At which strain along [100] under uniaxial stress does the band gap of Ga3AsP2 (P-4m2) reach 1.11 eV, within 0.01 eV? Calculations with PBEsol in VASP answer this. No settings other than 0, +0.75, +1.5 and +2.25 % are available for runs.

A first run at +2.25 % yields 1.03 eV. Because the first run, at the end of the range, already came out too low, the search moves to the remaining side and continues with +0.75 %: 1.19 eV.

A straight line through the last two runs reaches the target at about +1.50 %. The nearest available setting, +1.5 %, gives 1.11 eV. This is within the tolerance. The search is complete after three runs.